**Target effective electron mass among crystals that contain thorium**

Here I try to find, out of 13 crystals that contain thorium, one whose effective electron mass is 1.52 mₑ within 0.05 mₑ. Each candidate is calculated separately with PBEsol in the unnamed plane-wave code. For each candidate, the band gap is available from earlier calculations:

```
candidate     structure  band gap (eV)
Th4Se3SO4          I4mm           0.66
ThZr2O6            C2/m           4.39
ThPtSn     half-Heusler           0.68
Th2BrN2Cl          P4mm           2.32
Th2BrN2Cl        P2_1/m           2.31
ThSn2O6           P-31m           3.22
Th2PIO2            P4mm           0.36
Th2SiGeO8         I-4m2           4.37
ThO2           fluorite           4.40
ThRbCuS3           Cmcm           1.93
ThCuAgS3           Cmcm           1.59
Th2TeN2          I4/mmm           1.51
ThCdSe3            Cmcm           0.81
```

For crystals that contain thorium, a larger band gap has mostly gone with a larger effective electron mass in earlier results, and this guided my choice.

I start with ThCuAgS3, whose effective electron mass comes out at 1.03 mₑ.

The last result falls short, so I turn to ThSn2O6, whose band gap of 3.22 eV is larger. This gives 0.45 mₑ.

Contrary to the rule of thumb, ThSn2O6 took the value further from the target. The band gap clearly does not decide everything, and I go on. Since the value is below the target, I choose ThZr2O6, whose band gap is larger at 4.39 eV. Its result is 1.49 mₑ.

This crystal meets the target of 1.52 mₑ, which ends the search.